The target is a band gap of 0.320 eV for GaB5Sb3N3 (C2), with a tolerance of 0.020 eV. The setting varied is pressure, and each point is calculated with optB88-vdW in CP2K. Before these calculations, the structures were relaxed with PBE+D3(BJ). Only 0, 1.5, 3 and 6 GPa can be used as settings for the runs.

The search begins at 0 GPa, with a result of 0.469 eV.

Too high a value from the first run, made at the outermost setting, leaves one side to search. Running 3 GPa next yields 0.308 eV.

With 0.308 eV at 3 GPa, the target of 0.320 eV is reached in two runs.